I look among 9 crystals that contain silicon for one with an effective hole mass of 1.61 mₑ within 0.05 mₑ, calculating each candidate in turn with PBEsol in Quantum ESPRESSO. The band gap of each candidate is known from earlier calculations and is listed below.

\begin{tabular}{lrr}
\hline
candidate & structure & band gap (eV) \\
\hline
SiGe2CN4O2 & P1 & 3.61 \\
Li4Ti2SiSnO10 & P-4m2 & 3.29 \\
SiS2 & P6\_222 & 1.98 \\
SiSn3O8 & Immm & 1.41 \\
Sr2SiCN4 & C2/m & 1.49 \\
Mg2SiGeP4 & I-4 & 1.29 \\
SiTe2 & I-42d & 0.67 \\
Al2SiO5 & Pnma & 5.07 \\
TiSi3C4 & R3m & 1.14 \\
\hline
\end{tabular}

Among crystals that contain silicon, those with a larger band gap have mostly shown a larger effective hole mass in earlier results. I relied on this when selecting candidates. TiSi3C4 comes first, and its effective hole mass is 0.73 mₑ. Since the value is below the target, I choose Li4Ti2SiSnO10, whose band gap is larger at 3.29 eV. Its result is 1.59 mₑ. So this crystal is the one I was looking for, found after two runs.